**The minimum direct gap across crystals of four elements and the search for a target value**

Using LDA in GPAW, we calculate the minimum direct gap of 9 crystals of four elements one by one until a value of 1.94 eV, within 0.08 eV, is found. Prior to these calculations, the structures were relaxed with r2SCAN.

The following table gives the mean atomic mass, which is known for all candidates.

```
candidate    structure  mean atomic mass (u)
Zn5CdSe2S4        P3m1                 60.46
CdSiAsP     I2_12_12_1                 61.60
SrAl2B2O7          R32                 22.93
ScTaPb2O6       P4/mmm                 73.63
GaIn2AsP2         P3m1                 72.71
CuBiSeO         P4/nmm                 91.87
Zn2GaCuTe4       I-42m                 96.80
KLaSn2O6        P4/mmm                 51.14
BaCaTi2O6         Pmm2                 36.91
```

For crystals of four elements, earlier results indicate that the minimum direct gap is mostly smaller when the mean atomic mass is higher. The search makes use of this.

For CdSiAsP, the first candidate, the minimum direct gap comes out as 1.04 eV. The value falls short of the target, so we turn to a lower mean atomic mass and calculate BaCaTi2O6 (36.91 u), which yields 2.24 eV. From the last two results, a linear estimate suggests a mean atomic mass of about 43.08 u. We therefore calculate KLaSn2O6, whose mean atomic mass of 51.14 u is the closest left, and obtain 2.00 eV. This value agrees with the target of 1.94 eV within the tolerance, so this crystal is the one looked for.